I had 9 crystals that contain phosphorus and wanted one with a density of 4.15 g/cm³, give or take 0.10 g/cm³. Using PBE in Quantum ESPRESSO, I calculated the density for one candidate after another.

I started from the known mean atomic mass of each candidate:

<table>
<tr><th>candidate</th><th>mean atomic mass (u)</th></tr>
<tr><td>ScP (zinc blende)</td><td>38.0</td></tr>
<tr><td>AlGa2InP4 (I-42m)</td><td>50.6</td></tr>
<tr><td>Ba3ZnP2S (P4/mmm)</td><td>81.6</td></tr>
<tr><td>Ag3PSe3 (R3c)</td><td>84.5</td></tr>
<tr><td>Al2Ga2InAsP4 (Cm)</td><td>50.7</td></tr>
<tr><td>Y2In3BP6 (Cm)</td><td>59.9</td></tr>
<tr><td>In3SbAsP (Cm)</td><td>95.4</td></tr>
<tr><td>InSb2P3 (P-6m2)</td><td>75.2</td></tr>
<tr><td>Al4AsP3 (P-43m)</td><td>34.5</td></tr>
</table>

Earlier results for crystals that contain phosphorus show that those with a higher mean atomic mass mostly have a higher density, and I used this to guide my choice.

First up is AlGa2InP4, with a density of 3.79 g/cm³.

Since the value is too low, I chose Y2In3BP6, with a mean atomic mass of 59.9 u, which is higher. The result is 4.13 g/cm³.

That meets the target of 4.15 g/cm³, so this crystal is the one.